The question is which of 9 crystals that contain tantalum has a density of 15.3 g/cm³, within 0.4 g/cm³. Candidates were calculated one after another with PBEsol using VASP.

The following table gives the known mean atomic mass of every candidate.

| candidate | structure | mean atomic mass (u) |
|---|---|---|
| TaS | WC type | 106.5 |
| TaP | I4_1md | 106.0 |
| TaN | I4_1md | 97.5 |
| Ta2N3 | Ia-3 | 80.8 |
| TaSb | rock salt | 151.4 |
| Ta2Tl | cubic Laves | 188.8 |
| TaF3 | ReO3 type | 59.5 |
| K8Ta5Nb3O24 | P1 | 47.0 |
| TaAs | I4_1md | 127.9 |

Earlier results for crystals that contain tantalum show that those with a higher mean atomic mass mostly have a higher density. This relation was used to guide the choice of candidates. The calculation for TaSb, taken first, gave 11.5 g/cm³. A crystal with a higher mean atomic mass was needed after this low value, and Ta2Tl, at 188.8 u, was calculated, giving 15.5 g/cm³. This crystal was therefore identified as the one sought, after two runs.